Finding the strain along [001] under uniaxial stress that gives Ga3Sb2As (I-4m2) a chosen transverse strain

Calculations with r2SCAN, run in VASP, can tell us at which strain along [001] under uniaxial stress the transverse strain of Ga3Sb2As (I-4m2) comes to -0.67 %, within a tolerance of 0.07 %. It helps to keep in mind that the calculations cover just -2.4, -1.2, +1.2 and +2.4 %, and nothing beyond these settings.

At -1.2 %, the starting point, the result is 0.39 %.

With the current result too high, physics offers a clear hint: a crystal that is stretched in one direction usually shrinks across it. Following that hint, the search moves to +1.2 %, which gives -0.34 %.

Drawing a straight line through the two most recent results points to about +2.3 %. We take the closest setting, +2.4 %, and get -0.68 %.

The target of -0.67 % has now been reached closely enough, and the search finishes after three runs.